The question here is which of 9 films that contain aluminium has an electron affinity of 3.898 eV, within 0.050 eV. The electron affinity is calculated with revTPSS in VASP 6.6.1, one candidate at a time. The relaxation of the structures was done separately, with PBE, before these calculations. We already have the band gap of each candidate from earlier calculations. I have listed them here:

| candidate | crystal structure | film | band gap (eV) |
|---|---|---|---|
| InAlSb2(11-20) | R3m | 9.1 Å | 0.896 |
| Al5AsP4(100) | I-4 | 17.6 Å | 0.609 |
| AlBiO3(001) | C2/m | 13.5 Å | 1.661 |
| AlIn2AsP2(11-20) | P3m1 | 8.3 Å | 1.404 |
| AlN(11-20) | – | 8 Å, Al at the surface | 2.799 |
| Y2Al2SeO5(11-20) | – | 11 Å, Se at the surface | 2.792 |
| AlInSbN3(100) | – | 10 Å, Sb at the surface | 1.868 |
| AlAs(110) | zinc blende | 22.3 Å | 1.011 |
| Al4SbAs2P(11-20) | R3m | 8.2 Å | 0.982 |

What helps here is that, for films that contain aluminium, earlier results show a larger band gap mostly going with a smaller electron affinity. I picked candidates on that basis.

The first candidate was AlBiO3(001), with an electron affinity of 3.412 eV. The value is too low, so the next choice was AlAs(110), whose band gap is smaller at 1.011 eV. It came out at 4.404 eV. From the two latest results, a straight line suggests a band gap of roughly 1.343 eV. Among the remaining candidates, AlIn2AsP2(11-20) is closest with 1.404 eV. Its result was 3.925 eV. That matches the target of 3.898 eV within the tolerance, so this is the crystal I was looking for. It took three runs to find it.